### Following the volume per atom of GaIn2As2N (P3m1) as the pressure changes, up to the target value

Here the task is to find which pressure gives GaIn2As2N (P3m1) a volume per atom of 20.876 Å³, within 0.090 Å³, and PET-OMAD-S calculations in UPET 0.3.1 do the work. Keep in mind, though, that runs are possible at 0, 1.5, 3, 4.5 and 6 GPa and nowhere in between.

Our opening run at 0 GPa yields 22.255 Å³. The value so far is too high, and since pressure lowers the volume per atom, the next setting to try is 1.5 GPa, which gives 21.762 Å³. Drawing a straight line through the last two points puts the target near 4.2 GPa, so we go to 4.5 GPa, the closest available setting, and get 20.914 Å³. That result is within the tolerance, and the search ends.

If you want the whole sequence at a glance, every run so far is in the table below, in the order it was made.

| pressure (GPa) | volume per atom (Å³) |
|---|---|
| 0 | 22.255 |
| 1.5 | 21.762 |
| 4.5 | 20.914 |